**Finding the biaxial strain in the (001) plane that gives Rb4FeSbCl12 (P4/mmm) a chosen volume per atom**

In this example we search for a value of the biaxial strain in the (001) plane. At that value, the volume per atom of Rb4FeSbCl12 (P4/mmm) should be 30.744 Å³, give or take 0.040 Å³. We use MACE-MPA-0 in MACE for every run. Only the following settings can be chosen for a run: -3, -2, -1 and 0 %.

Our starting point is -2 %. There the calculation gives 30.453 Å³. The current value is too low. Here the physics helps, since stretching a crystal usually gives it more volume. The next setting is therefore 0 %. It gives 30.929 Å³. Draw a straight line through the last two runs. It reaches the target at about -0.8 %. The nearest available setting is -1 %, which gives 30.741 Å³. That is what we wanted. The target of 30.744 Å³ is reached within the tolerance, and the search ends after three runs.